### Finding the biaxial strain in the (100) plane that gives SiGeSnN4 (Pm) a chosen band gap

Using PBEsol in GPAW 26.7.0, we vary the biaxial strain in the (100) plane for SiGeSnN4 (Pm) until its band gap comes to 1.39 eV, within 0.02 eV. Keep in mind that runs can be done only at -4.5, -3, -1.5 and 0 %.

Our first run is at 0 %. It yields 1.55 eV. An extreme setting was used first, and the result was too high. The remaining candidates all lie on one side of it. Next is −1.5 %, with a result of 1.49 eV. A straight line through the two latest results hits the target at about −4.0 %. The closest setting is −4.5 %, with a result of 1.21 eV. A linear estimate from the last two runs puts the target near −2.6 %. We run at −3 %, the closest setting available, and get 1.38 eV. The run at −3 % gives 1.38 eV, which meets the target of 1.39 eV. This took four runs.